Take CaMg2Sb2 (P-3m1). We change its share of Sb replaced by Ge until the maximum gap near the Fermi level is 1.147 eV, within 0.010 eV. The calculations are LAK, done in VASP. The catch is that runs exist for 0, 8.33, 16.67 and 25 % and for nothing in between.

At 8.33 %, the first run gives 1.190 eV.

Too high. With only one point, the direction is unclear. A second run at 0 % gives 1.296 eV.

We moved away from the target. Turning around, we run at 16.67 % and get 1.140 eV.

That is close enough to the target. The search took three runs.

Exactly 1.147 eV would lie near 15.50 %. That follows from interpolating between the runs.